**Screening crystals that contain silver for a target effective electron mass**

The question is which of 12 crystals that contain silver has an effective electron mass of 0.110 mₑ, within 0.020 mₑ. The effective electron mass is calculated one candidate at a time with PBE in VASP.

The table below gives the band gap of each candidate, taken from earlier calculations.

| candidate | band gap (eV) |
|---|---|
| Ca2InAgO4 (P4/mmm) | 1.291 |
| Ag6BiSbSe6 (R3) | 0.707 |
| Ag3AuCl4 (P-43m) | 0.729 |
| AgHgAsS3 (Cc) | 1.193 |
| ZnAg2SiSe4 (P1) | 0.495 |
| Al2Ag2TeSe3 (C2) | 1.041 |
| YAgSe2 (P3m1) | 0.843 |
| SrZrAg2Se4 (Cmm2) | 0.993 |
| AgBF4 (Cmcm) | 3.098 |
| TaNbAg2O6 (C2) | 1.516 |
| LiAgCl2 (R-3m) | 2.487 |
| Ag3SbS3 (R3c) | 0.945 |

For crystals that contain silver, earlier results link the band gap and the effective electron mass. Where the band gap is larger, the effective electron mass is mostly larger. This guides the selection. Candidate one is Ag3SbS3. Its calculated effective electron mass is 0.430 mₑ. The target is lower than this result. A candidate with a smaller band gap is therefore chosen. ZnAg2SiSe4, at 0.495 eV, gives 0.101 mₑ. ZnAg2SiSe4 gives 0.101 mₑ, which meets the target. Two runs were made in all.